**Which of the films with (11-20) faces has the wanted electron affinity**

The question is which of 10 films with (11-20) faces has an electron affinity of 3.99 eV, within 0.03 eV. I calculate the electron affinity with BLYP in VASP, one candidate at a time. The structures come from an earlier relaxation with PBEsol, not with the method used here. The table below lists the band gap of each candidate from earlier calculations.

```
candidate          crystal structure    film  band gap (eV)
SnGeSiC(11-20)                   R3m   7.5 Å            0.2
In2AsP(11-20)                   P3m1   8.4 Å            1.2
YAlN2(11-20)                    R-3m   9.6 Å            1.5
GeTe(11-20)                      R3m   6.2 Å            0.5
AlInCdO4(11-20)                  R3m   8.3 Å            1.3
GeS(11-20)                       R3m  16.9 Å            0.7
GaInTe2(11-20)                  R-3m   4.2 Å            0.5
ZnSnSbAs(11-20)                  R3m   4.3 Å            0.6
Al2GaIn2P5(11-20)                R3m   8.0 Å            1.4
AlAuTe2(11-20)                  P3m1   8.8 Å            1.1
```

The choice follows a trend from earlier results for films with (11-20) faces: a larger band gap mostly comes with a smaller electron affinity.

1. My first calculation is for SnGeSiC(11-20) and gives 4.05 eV.
2. That is too high, so I take a crystal with a larger band gap next: GeTe(11-20), whose band gap is 0.5 eV. It gives 3.98 eV.

That is within the tolerance, so this is the crystal the search was for.